Determination of the biaxial strain in the (110) plane at which ZnS (zinc blende) attains a prescribed density

For ZnS (zinc blende), the biaxial strain in the (110) plane is sought at which the density equals 4.06 g/cm³ within a tolerance of 0.01 g/cm³. The calculations are done with MS-PBEl in VASP 6.6.1. A run may be performed at each of the settings -2, -1, 0, +1 and +2 %, but at no other setting.

The search begins at +2 %, where the result is 3.90 g/cm³. The current value is too low. It is known that stretching a crystal usually lowers its density, so the search continues with 0 %, which yields 4.01 g/cm³.

A straight line through the last two runs reaches the target at about −0.9 %. The nearest available setting is −1 %, which gives 4.07 g/cm³. The target is thus met within the tolerance, and the search concludes after three runs.